Of 12 crystals of space group Pm, we looked for one with a shear modulus of 37 GPa to within 2 GPa, calculating the shear modulus with SevenNet-l3i5 in SevenNet 0.13.0 for one candidate at a time.

Earlier calculations had given the volume per atom for every candidate, as listed below.

```
candidate    volume per atom (Å³)
Cu4BiAs3S4                   20.9
BaCaHf2O6                    14.5
Ni6Ir2Si3Ge                  12.2
Si2Ge11Sn3                   25.5
Si3Ge11Sn2                   24.5
Co3NiCu4                     11.3
Ta2NbAs2P                    18.3
Zr2CoCu                      17.1
Ni3PtSi2Pb2                  16.6
Co2CuAg2Ir7                  14.1
Ni3PdSi2Ge2                  13.7
NiRu3Si3Ge                   13.7
```

In earlier results for crystals of space group Pm, the shear modulus was mostly lower when the volume per atom was larger. The candidates were chosen with this in mind.

1. The shear modulus of Co2CuAg2Ir7, the first candidate, was 53 GPa.
2. To bring the value down, we picked Ta2NbAs2P, with a larger volume per atom of 18.3 Å³, and obtained 34 GPa.
3. From a straight line through the two latest results, the target lay near a volume per atom of 17.6 Å³. We took Zr2CoCu, at 17.1 Å³, and obtained 16 GPa.
4. Against the rule, the result for Zr2CoCu was further from the target. Factors other than the volume per atom played a part, and the search went on. To bring the value up, we picked BaCaHf2O6, with a smaller volume per atom of 14.5 Å³, and obtained 38 GPa.

It met the target of 37 GPa, so no further crystals were examined.